### Worked example: which pressure yields the wanted lattice parameter a for In2Ag (I4/mcm)

Our target is a lattice parameter a of 6.7341 Å for In2Ag (I4/mcm), with a tolerance of 0.0050 Å. The quantity to vary is the pressure. Calculations are done with PBEsol in VASP 6.6.1. Runs are possible only at the settings 0, 1, 2 and 4 GPa.

We begin at 0 GPa. The result is 6.7935 Å. The value so far is too high. We know that pressure usually shortens the lattice parameters. This tells us which side to search. The next setting is 1 GPa, and it gives 6.7642 Å. We draw a straight line through the last two results. It meets the target near 2.0 GPa. We run at 2 GPa, the closest setting, and get 6.7366 Å. The value matches the target within the tolerance. The search is complete after three runs.

Here are all the runs in a single table. The rows follow the sequence of the work.

| pressure (GPa) | a (Å) |
|---|---|
| 0 | 6.7935 |
| 1 | 6.7642 |
| 2 | 6.7366 |